The goal is a minimum direct gap of 1.110 eV, within 0.070 eV. The candidates are 12 crystals that contain aluminium. We calculate them one after the other with PBEsol+D3, using SIESTA.

The table below shows the volume per atom for each candidate. These values come from earlier calculations.

| candidate | volume per atom (Å³) |
|---|---|
| Al2InSb3 (P3m1) | 30.85 |
| Mg2AlCuSe4 (I-42m) | 23.48 |
| AlGa2Sb3 (P3m1) | 28.71 |
| AlBN2 (P-4m2) | 8.05 |
| AlAs (wurtzite) | 22.94 |
| AlIn2N3 (P-3m1) | 11.16 |
| Al3SbAs2 (I-4m2) | 24.95 |
| Al2InAs3 (P3m1) | 24.57 |
| Al2InP3 (P3m1) | 21.99 |
| Ga3AlAs4 (I-42m) | 22.83 |
| GaAlSb2 (P3m1) | 28.90 |
| AlAuO2 (P6_3/mmc) | 10.99 |

Earlier results for crystals that contain aluminium show a pattern. Those with a larger volume per atom mostly have a smaller minimum direct gap. This guides our choice.

For AlAs, the first candidate, the minimum direct gap is 1.850 eV.

The result is too high, so we go to a larger volume per atom. The next candidate is GaAlSb2 (volume per atom 28.90 Å³). We get 0.244 eV.

The linear estimate for the volume per atom is about 25.69 Å³. No crystal left matches it exactly. Al3SbAs2 comes closest with 24.95 Å³ and gives 1.201 eV.

The value is above the target. So the next crystal should have a larger volume per atom. AlGa2Sb3 has 28.71 Å³, and it gives 0.362 eV.

After four runs, no crystal was found. The results point to a volume per atom from 24.95 Å³ to 28.71 Å³. None of the remaining candidates falls in this window. Al3SbAs2 came closest, at 1.201 eV.